# Finding the biaxial strain in the (10-10) plane that gives CoPtO2 (R-3m) a chosen maximum zone-centre phonon frequency without LO shift

For CoPtO2 (R-3m), which biaxial strain in the (10-10) plane gives a maximum zone-centre phonon frequency without LO shift of 769.11 cm⁻¹? Within 6.00 cm⁻¹ is close enough. Calculations with r2SCAN in the unnamed plane-wave code will tell. Calculations can be run at -1.5, 0, +1.5 and +3 %, and at no other setting.

A first calculation at +3 % gives 659.62 cm⁻¹. Starting at an extreme setting gave a value that was too low. Only one direction is now open. The next run uses +1.5 % and returns 693.02 cm⁻¹. A linear estimate from the last two points puts the target near -1.9 %. We run at -1.5 %, the closest setting on offer, and get 770.88 cm⁻¹. That is close enough to 769.11 cm⁻¹. The search stops after three runs.